A target Fermi velocity among crystals that contain molybdenum

This section searches 10 crystals that contain molybdenum for a Fermi velocity of 5.3 ×10⁵ m/s within 0.1 ×10⁵ m/s. Each candidate is calculated in turn with PBE in FLEUR. Before these calculations, the crystal structures are relaxed with r2SCAN.

For all candidates, the mean atomic mass is known in advance, as the following table shows.

| candidate | structure | mean atomic mass (u) |
|---|---|---|
| HfMoN2 | P-3m1 | 75.6 |
| NbW2Mo | P2/m | 139.1 |
| WMoSiC | Pmm2 | 80.0 |
| AlWMo2 | P2/m | 100.7 |
| TiMoSi2 | Pmm2 | 50.0 |
| TiMoN2 | P-6m2 | 43.0 |
| TiTaMo2 | Heusler | 105.2 |
| AgMo | Cmme | 101.9 |
| HfMoSi2 | Pmm2 | 82.7 |
| NbMo | Cmme | 94.4 |

For crystals that contain molybdenum, earlier results link a higher mean atomic mass to a mostly higher Fermi velocity, and the search relies on this link.

For the first candidate, AlWMo2, the calculation yields 4.1 ×10⁵ m/s.

The result is too low. A higher mean atomic mass points to NbW2Mo, with 139.1 u, and the calculation gives 7.6 ×10⁵ m/s.

From a linear estimate through the last two results, the target lies at a mean atomic mass of about 113.9 u. The closest remaining crystal, TiTaMo2 (105.2 u), gives 4.9 ×10⁵ m/s.

After three runs, the search ends without a match. The results so far and the rule that guides the search place the wanted crystal at a mean atomic mass between 105.2 u and 139.1 u, yet none of the untried candidates falls in this range. The closest result is that of TiTaMo2, at 4.9 ×10⁵ m/s.